**The mean nearest-neighbour distance of NbC (rock salt) as a function of thickness of a film with (001) faces**

I sought the thickness of a film with (001) faces at which the mean nearest-neighbour distance of NbC (rock salt) comes to 2.1528 Å with a tolerance of 0.0020 Å, running PET-OMat-S calculations in UPET at several settings. Calculations are available only at the following settings: 4.5, 9, 13.4 and 17.9 Å.

The first run, at 13.4 Å, gives 2.1926 Å. This is too high. Since one run does not tell me in which direction to move, I made a second run at 4.5 Å, which gives 2.1536 Å. With this result inside the tolerance, no further runs are needed. The search took two runs.